# Which shear strain between [1-100] and [11-20] brings Ti2Pt2Se7S (P3m1) to the target mean nearest-neighbour distance?

At which shear strain between [1-100] and [11-20] does the mean nearest-neighbour distance of Ti2Pt2Se7S (P3m1) come to 2.5098 Å, within 0.0009 Å? We answer this with PBE+D3(BJ) calculations in VASP 6.6.1. The workflow supports runs at 0, +1.8, +3.6 and +5.4 % and at no other settings.

The starting point is 0 %, with a result of 2.5153 Å. A first run at the outermost setting gave a value that was too high. The only way to go from there is toward the other end, so we tried +3.6 % next and got 2.5037 Å.

A straight line through the last two runs reaches the target at about +1.7 %. The nearest available setting is +1.8 %, which gives 2.5095 Å. That is inside the tolerance for a target of 2.5098 Å, so we stop after three runs.